This search looks for the strain along [100] under uniaxial stress that gives Al2CoRh (P4/mmm) a transverse strain of 0.190 %, within 0.040 %. Each run is a calculation with RPBE in SIESTA. Runs were possible at a fixed set of values, namely -1.5, -0.75, +0.75 and +1.5 %.

The search begins at -1.5 %, which gives 0.384 %. The value stands too high at this point. Because a crystal that is stretched in one direction usually shrinks across it, the right move is clear. The search goes to +0.75 %. There it finds -0.191 %. The last two runs define a straight line. It hits the target at roughly -0.74 %. At -0.75 %, the nearest setting, the value is 0.177 %. The value falls within the tolerance. With three runs, the search is complete.